The aim here is to find the biaxial strain in the (110) plane at which the volume per atom of GaSb (zinc blende) reaches 29.72 Å³, within 0.06 Å³. This is done with calculations using PET-MAD-S 1.6 in UPET 0.3.1. No settings other than -1, 0, +1 and +2 % can be used in the calculations.

A first run is made at 0 %, and it gives 28.90 Å³. At this stage the value is too low. Since stretching a crystal usually gives it more volume, the search moved to +2 %, and the calculation there gave 29.76 Å³.

This result is close enough to the target of 29.72 Å³, and the search stops after two runs. Interpolation between the runs gives about +1.91 % as the setting for exactly 29.72 Å³.